### Searching crystals that contain aluminium for a crystal with a chosen longitudinal speed of sound

This search aims to find which of 9 crystals that contain aluminium reaches a longitudinal speed of sound of 5.27 km/s, to within 0.09 km/s. The calculations use SevenNet-0 in SevenNet 0.13.0, one crystal after another.

What is known beforehand is the mean atomic mass of each crystal, listed in the table below.

```
candidate                  mean atomic mass (u)
AlInO3 (cubic perovskite)                    38
AlIn3O6 (R3)                                 47
LuAl3O6 (R3)                                 35
AlGa2F9 (P-3m1)                              28
TaAl4C4 (P-3m1)                              37
AlAuTe2 (P3m1)                              120
Al4CdCuO8 (F-43m)                            29
AlCo2W (P4/mmm)                              82
NbAlRu2 (P4/mmm)                             81
```

Among crystals that contain aluminium, the mean atomic mass and the longitudinal speed of sound tend to move in opposite directions in earlier results, so a higher mean atomic mass points to a lower longitudinal speed of sound. This helps decide where to look. For Al4CdCuO8, the first crystal tried, the result is 7.28 km/s. The value lies above the target. A higher mean atomic mass is needed, and NbAlRu2, with 81 u, gives 5.65 km/s. On a linear estimate from the last two results, the target lies at a mean atomic mass near 93 u. AlCo2W, with 82 u, is the closest of the remaining crystals and gives 5.24 km/s. That falls inside the tolerance, so this is the crystal the search set out to find.